Among 8 crystals that contain silicon, a crystal with a density of states at the Fermi level of 0.38 states/eV per atom, within 0.02 states/eV per atom, is sought. Each candidate is calculated in turn with LDA using Quantum ESPRESSO.

Previously calculated values of mean nearest-neighbour distance are as follows.

```
candidate              mean nearest-neighbour distance (Å)
CoNiSi (half-Heusler)                               2.2681
NiPdSi (half-Heusler)                               2.3736
Cr3Si (Pm-3n)                                       2.2806
Y6SiPbC2 (P4/mmm)                                   2.5693
NiPt5Si2Ge2 (Cm)                                    2.4371
NiIrSi (half-Heusler)                               2.3606
NiPtSi (half-Heusler)                               2.3827
VSi (rock salt)                                     2.3959
```

In earlier results for crystals that contain silicon, the density of states at the Fermi level is mostly lower when the mean nearest-neighbour distance is larger. This relation is used to select the next candidate. The search starts with NiPdSi, which gives 0.55 states/eV per atom. Since the value exceeds the target, a crystal with a larger mean nearest-neighbour distance is chosen next. This is NiPt5Si2Ge2, at 2.4371 Å, which gives 0.38 states/eV per atom. This lies inside the tolerance, which identifies this crystal as the one sought.